At which share of Ge replaced by Si does the volume per atom of Ge2N2O (Cmc2_1) attain 12.1 Å³, within a tolerance of 0.1 Å³? This question is addressed by PBE calculations in Quantum ESPRESSO. Runs could be performed exclusively at 0, 25, 50, 75 and 100 %, and no intermediate settings were considered.

An initial calculation at 0 % yields 14.3 Å³. A result that is too high at the outermost setting leaves only one direction open. The subsequent run therefore used 50 %, for which the value was 13.2 Å³. From a linear estimate through the last two points, the target is expected near 100 %. We therefore run at 100 %, the closest available setting, and obtain 12.2 Å³. This falls within the tolerance, and the search is accordingly concluded.